I ask which of 9 crystals of space group Pc has a band gap of 0.508 eV, within 0.100 eV, and calculate the band gap for one candidate at a time with PBEsol in GPAW. The structures used here had been relaxed beforehand with PBE, not with the method of the calculations themselves.

Each candidate's mean atomic mass is given below. These values are known before the search starts.

```
candidate,mean atomic mass (u)
ZrTiS4,44.6
TaNbP2,84.0
Al2In2BiSbP2,84.5
Cd2SiSnN4,53.5
ZrHfO4,55.6
HfTiO4,48.4
WMoO4,57.3
Zn2SiGeN4,35.9
HfWS4,81.8
```

For crystals of space group Pc, earlier results show that a smaller band gap mostly comes with a higher mean atomic mass. This guides my choice among the candidates.

A first calculation, for WMoO4, gives a band gap of 0.000 eV. To bring the value up I take Cd2SiSnN4, whose mean atomic mass of 53.5 u is lower. It yields 0.560 eV. This run settles the question. Cd2SiSnN4 has a value of 0.560 eV.